Goal: a band gap of 3.334 eV, within 0.100 eV. Candidates: 15 crystals of space group C2/m that contain oxygen. Method: PBE in the unnamed code, one candidate per run. From earlier calculations, the formation energy of each candidate is known:

```
candidate   formation energy (eV/atom)
InCu7O4                        -0.4119
InAgO                          -0.3200
Li2PdO2                        -1.1424
KZr2BiO6                       -2.5039
Cd3CuO4                        -0.7806
Cu2P2O7                        -1.5585
Na7InO4                        -0.9190
Hf5P5O2                        -1.5223
ZrZnO3                         -2.5570
InAg3Bi2O6                     -0.8388
Mg4Zn2CdO7                     -2.0013
FeNiPd2O4                      -0.7800
V2Mn2O7                        -2.0889
Cd3HgO4                        -0.7925
Mg4Cd3O7                       -1.8876
```

Among crystals of space group C2/m that contain oxygen, earlier results link formation energy and band gap: those with a higher formation energy mostly have a smaller band gap. This helps us pick.

1. The search begins with InCu7O4, which gives 0.519 eV.
2. This is too low. So the next crystal should have a lower formation energy. We take V2Mn2O7, with formation energy -2.0889 eV/atom. It gives 0.205 eV.
3. The result for V2Mn2O7 moved away from the target. This goes against the rule of thumb. So formation energy is not all that counts. The search goes on. Since the result is too low, we choose a crystal with a lower formation energy. This is ZrZnO3, at -2.5570 eV/atom. Its result is 3.281 eV.

This crystal meets the target of 3.334 eV. The search ends after three runs.